Reaching a set volume per atom in Sc2TiAgN4 (P-6m2) by adjusting the biaxial strain in the (0001) plane

Which biaxial strain in the (0001) plane brings the volume per atom of Sc2TiAgN4 (P-6m2) to 13.34 Å³, give or take 0.01 Å³? The answer comes from revPBE calculations in SIESTA. At present, the runs are limited to -1.5, -1, -0.5 and 0 %.

Starting at 0 % gives a value of 13.50 Å³.

So far the result is too high, and stretching a crystal usually gives it more volume. This points to -1 % as the next setting. It gives 13.34 Å³. That result is close enough to 13.34 Å³, and the search stops after two runs.